We look for the share of Si replaced by Ge at which TaSi2 (P6_222) has a mean nearest-neighbour distance of 2.6765 Å, within 0.0070 Å. The runs use MACE-MPA-0 in MACE. Admissible settings: 0, 16.7, 66.7, 83.3 and 100 %. No intermediate values can be computed.

The search begins at 66.7 %, where the value is 2.6454 Å. The value is too low, and the direction is not yet known. A second run at 100 % gives 2.6951 Å. From the last two runs, a straight line puts the target near 88 %. Taking the closest setting, 83.3 %, gives 2.6612 Å. The search ends without a match. The neighbouring settings 83.3 % and 100 % give results on either side of 2.6765 Å, and both lie outside the tolerance. The nearer of the two is 83.3 % (2.6612 Å). Linear interpolation places the target at about 91 %.

The following table gives all runs in chronological order.

| share replaced (%) | mean nearest-neighbour distance (Å) |
|---|---|
| 66.7 | 2.6454 |
| 100 | 2.6951 |
| 83.3 | 2.6612 |